Which of 10 sheets that contain silicon has an ionisation energy of 5.758 eV, within 0.090 eV? To answer this, we calculated the ionisation energy of the candidates one at a time, with PBE+D3(BJ) in GPAW 26.7.0. The table below lists the band gap of the candidates, taken from calculations carried out earlier.

```
candidate          form  band gap (eV)
Hg2SiO4    single layer           2.79
SiGeP2         2 layers           0.97
CrSiTe3        2 layers           0.41
V2MoSiO10      2 layers           1.78
SiSn3S8        2 layers           1.21
Hg6Si2O7       2 layers           1.85
SiGe2P3    single layer           1.73
SiGe5P6        2 layers           0.79
SiP2           3 layers           0.84
Si2CO2         2 layers           2.68
```

Earlier results for sheets that contain silicon show that those with a larger band gap mostly also have a higher ionisation energy, and this was used to guide the choice of candidates. Our starting point was SiGeP2, for which the calculation gave 5.053 eV. That was lower than wanted, so the search continued with SiGe2P3, which has a larger band gap at 1.73 eV. Its result was 5.665 eV. Following a straight line through the previous two results, we looked for a band gap near 1.85 eV. The best match left was Hg6Si2O7, with 1.85 eV, and it gave 5.792 eV. That matches the target of 5.758 eV, and the search was complete.